Among 16 crystals of three elements, a crystal with a maximum zone-centre phonon frequency without LO shift of 779 cm⁻¹, within 30 cm⁻¹, is sought. The candidates are calculated individually with CHGNet 0.3.0 in the chgnet package. For each candidate, the mean nearest-neighbour distance has already been calculated. These values are as follows.

```
candidate         structure  mean nearest-neighbour distance (Å)
Cd5CoO6                P3m1                                2.162
Ti3WO8                 C2/m                                1.976
Ca2AuAs             Heusler                                3.160
IrWO5                  Amm2                                1.918
ZnCdTe2               P-4m2                                2.735
Fe3TeO6                  R3                                2.033
ZnTeO4                 P2/c                                1.946
WGeO5                  I4mm                                1.829
BiAsO4                 Cmcm                                1.824
W2MoO9                P-3m1                                1.927
ZrGeO4                 P2/c                                1.937
PbZrO3     cubic perovskite                                2.280
HfGeO4                 R-3m                                2.132
TiTaO4                 R-3m                                2.101
TiVO4                 I-4m2                                1.941
MgCoF4                 Cmmm                                2.022
```

For crystals of three elements, previous results indicate that the maximum zone-centre phonon frequency without LO shift is mostly lower where the mean nearest-neighbour distance is larger. The choice of candidates is guided accordingly.

The first result, for Cd5CoO6, is 439 cm⁻¹.

The last value being too low, BiAsO4 follows, with a smaller mean nearest-neighbour distance of 1.824 Å. It returns 761 cm⁻¹.

This is the crystal that was sought, and the search ends here.